## Finding the biaxial strain in the (001) plane that gives MnAl4CoNi4 (P4mm) the wanted volume per atom

Let's find, for MnAl4CoNi4 (P4mm), the biaxial strain in the (001) plane at which the volume per atom is 12.052 Å³, allowing 0.010 Å³ either way. The calculations are done with SevenNet-0 in SevenNet 0.13.0. The runs available to us cover 0, +1, +2 and +3 %, and nothing in between.

Our first run is at 0 %, and it returns 11.942 Å³. Here is the reasoning. The value is too low, and stretching a crystal usually gives it more volume. Following that, we pick +1 % and get 11.978 Å³.

Put a straight line through the last two results and it crosses the target around +3.1 %. The closest setting on offer is +3 %, which gives 12.148 Å³. Drawing a straight line through these two points, the target falls at roughly +1.9 %. We go to +2 %, the closest setting we can use, and get 12.050 Å³. Close enough to 12.052 Å³, and the search ends after four runs.